**Selecting a crystal from crystals of two elements by its minimum direct gap**

Which of 14 crystals of two elements has a minimum direct gap of 2.62 eV, within 0.10 eV? The minimum direct gap is calculated for one candidate at a time with HSEsol in the unnamed plane-wave code. The crystal structures used here were relaxed beforehand with PBE+D3(BJ). The search is guided by the mean atomic mass, which is known for each candidate and listed here.

| candidate | structure | mean atomic mass (u) |
|---|---|---|
| PbO | Pbcm | 111.6 |
| V2O5 | P2_1/m | 26.0 |
| MoS2 | R3m | 53.4 |
| Bi2O3 | Fdd2 | 93.2 |
| WS2 | R3m | 82.7 |
| InSe | R3m | 96.9 |
| ZrS2 | CdI2 type | 51.8 |
| InS | R3m | 73.4 |
| In2O3 | Fdd2 | 55.5 |
| SnS2 | CdI2 type | 60.9 |
| Bi2Te3 | R-3m | 160.2 |
| InTe | R3m | 121.2 |
| Sc2O3 | Fdd2 | 27.6 |
| HfS2 | CdI2 type | 80.9 |

In earlier results for crystals of two elements, the minimum direct gap mostly falls as the mean atomic mass rises, so that a higher mean atomic mass goes with a smaller minimum direct gap. The candidates are chosen accordingly.

The first crystal to be calculated is WS2, and the result is 2.48 eV.

Because the value is too low, the search turns to HfS2, which has a lower mean atomic mass (80.9 u). The calculation gives 2.61 eV.

That meets the target of 2.62 eV within the tolerance, and the search stops after two runs.